Finding the share of Al replaced by Sc that gives LaYAl2O6 (I-42m) a set volume per atom

The task was to find the share of Al replaced by Sc that brought the volume per atom of LaYAl2O6 (I-42m) to 11.04 Å³, within 0.10 Å³. Calculations were done with MACE-MPA-0+D3(BJ) in MACE. Runs were possible only at 0, 25, 50, 75 and 100 %.

The search began at 50 %, with a result of 11.62 Å³. Too high, with no direction known from one run: the next run was at 75 % and gave 12.19 Å³.

Following a straight line through the previous two runs to about 25 %, we ran at the nearest setting, 25 %, and obtained 11.10 Å³. That result lay close enough to the target of 11.04 Å³, so no further runs were made.